Screening crystals that contain arsenic by density of states near the Fermi level

Calculations with PBE+D3(BJ) in GPAW are used to find which of 9 crystals that contain arsenic has a density of states near the Fermi level of 0.385 states/eV per atom, within 0.010 states/eV per atom. They are made for one candidate at a time. The crystal structures had been relaxed beforehand with another method, PBEsol. The mean atomic mass is already known for all candidates. It is listed in the following table.

| candidate | mean atomic mass (u) |
|---|---|
| Ga2InSb2As (I-4m2) | 95 |
| Cd2AsBr (P3m1) | 95 |
| Ga3SbAsP (P3m1) | 73 |
| Cu2PbAsP (P4mm) | 88 |
| BeGeAs2 (P3m1) | 58 |
| Cu4BiAs (P4mm) | 90 |
| Cu4SbAs (P4mm) | 75 |
| Ga2SbAsP2 (Imm2) | 66 |
| GaInAsN (P3m1) | 68 |

For crystals that contain arsenic, previous results indicate that the mean atomic mass and the density of states near the Fermi level tend to rise together, those with a higher mean atomic mass mostly having a higher density of states near the Fermi level. We use this to pick candidates.

1. The first candidate is Ga3SbAsP, whose density of states near the Fermi level comes out as 0.025 states/eV per atom.
2. Too low. Following the rule of thumb, we choose Ga2InSb2As, whose mean atomic mass of 95 u is higher, and find 0.384 states/eV per atom.

This crystal satisfies the search, which ends here after two runs.